The task is to find the strain along [11-20] under uniaxial stress at which the density of YAgGe (P-62m) reaches 7.336 g/cm³, within 0.005 g/cm³. We answer this with r2SCAN calculations in VASP. Calculations are available only at the following settings: -3, -2, -1 and 0 %.

The search begins with a run at -1 %, which gives 7.263 g/cm³. The current value is too low. Since stretching a crystal usually lowers its density, the next setting has to lie on the side that corrects this, which is -2 %. It gives 7.299 g/cm³.

The linear estimate from the last two runs is about -3.0 %, so the next run is at -3 %, the nearest available setting. It gives 7.333 g/cm³. Since this is close enough to 7.336 g/cm³, within the tolerance, no further runs are needed. The search took three runs in total.